The share of Pb replaced by Sn at which SrPb3 (Cu3Au type) reaches a chosen mean nearest-neighbour distance

The question was at which share of Pb replaced by Sn the mean nearest-neighbour distance of SrPb3 (Cu3Au type) comes to 3.5249 Å, within 0.0060 Å. I answered it by calculations with PBE in VASP. Only the settings 0, 33.3, 66.7 and 100 % can be run, and no values in between.

I began at 0 %, which gave 3.5747 Å. With the extreme setting of the first run giving too high a result, every remaining candidate lay on a single side of it. Of these, 33.3 % was tried next, and the calculation returned 3.5267 Å. With this result the target is met within the tolerance, after two runs.